At which strain along [010] under uniaxial stress does the band gap of Nb2MoO8 (Cmm2) come to 2.71 eV, within 0.01 eV? Calculations with HSE06 in VASP 6.6.1 are used to answer this. Only the settings -3.6, -2.4, -1.2 and 0 % were available for the runs.

A first run is made at 0 % and gives 2.64 eV. Starting at the edge of the range produced a result that was too low. The search therefore continues on the one remaining side with -1.2 %, for which the calculation gives 2.68 eV. According to a straight line through the two latest runs, the target should be met near -2.1 %. The nearest setting, -2.4 %, gives 2.71 eV. This is within the tolerance, and the search ends after three runs.